Runs with HSE06@PBE in GPAW 26.7.0 are used to pin down the strain along [1-100] under uniaxial stress at which the minimum direct gap of WMoTe3S (P3m1) equals 1.066 eV, to within 0.008 eV. The geometries used here come from an earlier relaxation with rVV10. The set-up allows -2, -1, 0, +1 and +2 % only, so any answer has to come from one of these.

Starting at 0 %, the result is 1.129 eV. That is too high, and one run does not show which way to go, so a second run is made at -1 %. It gives 1.166 eV.

On a straight line through the last two results, the target would lie at about +1.7 %. The nearest setting to hand is +2 %. It gives 1.046 eV. The target lies between the results at 0 % and +2 %, so the next run is at +1 %, between the two. It gives 1.088 eV. Search ends without a match. The target of 1.066 eV falls between the results for +1 % and +2 %, adjacent settings, and both miss by more than the tolerance. Best available: +2 %, giving 1.046 eV. Linear interpolation puts the target at roughly +1.5 %.